Among 10 crystals of two elements, which one has a Debye temperature of 504.0 K, within 20.0 K? Calculations with PBEsol in VASP check one candidate at a time. The mean nearest-neighbour distance of every candidate is known from earlier calculations. Here they are.

| candidate | structure | mean nearest-neighbour distance (Å) |
|---|---|---|
| ZnTe | P6_222 | 2.66 |
| NiB | Cmcm | 1.94 |
| OsB2 | P6_3/mmc | 1.97 |
| LiIn3 | Cu3Au type | 3.17 |
| PtTe2 | Pa-3 | 2.71 |
| TiSi | Cmcm | 2.46 |
| LiF | rock salt | 2.00 |
| OsS2 | Pnnm | 2.32 |
| SrCu5 | P6/mmm | 2.57 |
| PbSe | rock salt | 3.05 |

The rule for crystals of two elements is simple. A larger mean nearest-neighbour distance mostly comes with a lower Debye temperature. So mean nearest-neighbour distance guides the search. Start with SrCu5. The result is 299.8 K. This is too low, so we need a smaller mean nearest-neighbour distance. LiF has 2.00 Å. Its result is 735.4 K. From the last two results, a straight line points to a mean nearest-neighbour distance near 2.30 Å. OsS2 is nearest among the rest, at 2.32 Å. It gives 495.3 K. This crystal fits. The search stops here.